# The effective hole mass of H11C19 (P2_1/c) as a function of pressure

Calculations with PBEsol+D3 in GPAW are used to answer one question: at which pressure does H11C19 (P2_1/c) reach an effective hole mass of 3.03 mₑ, within 0.04 mₑ? The crystal structures were relaxed beforehand with r2SCAN+D3(BJ), a different method from the one used for these values. Not every setting can be computed. The runs are limited to 0, 0.5, 1 and 2 GPa.

We start at 0 GPa. The result is 3.22 mₑ. The first setting tried was the outermost one available. The value it produced was too high. Only one direction is left open. The next run uses 1 GPa and returns 2.75 mₑ.

Following the straight line through the last two runs leads to about 0.40 GPa. So the next run is at 0.5 GPa, which yields 3.01 mₑ. That value is near enough to the target, so we stop after three runs.